Which of 12 crystals of four elements has an elastic constant C33 of 372.13 GPa, within 10.00 GPa? The elastic constant C33 is calculated with PBEsol in the unnamed plane-wave code, one candidate at a time. The table lists the volume per atom of each candidate, taken from earlier calculations.

```
candidate            volume per atom (Å³)
GaTlCu2S4 (I-42m)                  19.923
ScHfTaO6 (P4_2nm)                  11.993
AlAgHg2Se4 (I-42m)                 26.375
Cs2TaNbO6 (P4/mmm)                 13.737
KNaNb2O6 (R3m)                     12.610
TiTa2NbC4 (I-4m2)                  10.721
AlGa2In2As5 (I-4m2)                24.784
ZrHfNbN3 (P3m1)                    11.222
TaNbSi2C4 (P3m1)                   12.150
VIrRuGe (P4mm)                     13.559
TiTaNbRu3 (P4mm)                   15.059
TiVMoC2 (R3m)                      10.892
```

The choice is guided by earlier results for crystals of four elements: where the volume per atom is larger, the elastic constant C33 is mostly lower.

The first candidate is AlGa2In2As5, with an elastic constant C33 of 94.91 GPa.

The last result is too low. A smaller volume per atom points to Cs2TaNbO6 (13.737 Å³), which gives 368.72 GPa.

The result lies within the tolerance, so this is the crystal being sought.